Finding the share of Hf replaced by Zr that gives Hf4CN3 (R-3m) the wanted lattice parameter a

This memo describes a search for the share of Hf replaced by Zr at which Hf4CN3 (R-3m) has a lattice parameter a of 5.6622 Å, within 0.0030 Å. Each run is a calculation with r2SCAN in VASP. Calculations can be run only at the following settings: 0, 37.5, 62.5, 87.5 and 100 %.

At 37.5 %, the first calculation gives 5.6063 Å.

The value is too low, and a single run does not indicate the direction. A second run at 0 % therefore follows, and it gives 5.5685 Å.

A straight line through the last two runs reaches the target at about 93 %. The nearest available setting is 87.5 %, which gives 5.6530 Å.

The straight line through the last two points crosses the target at about 97 %. Running at 100 %, the closest available setting, gives 5.6611 Å.

That result is close enough to 5.6622 Å, and the search stops.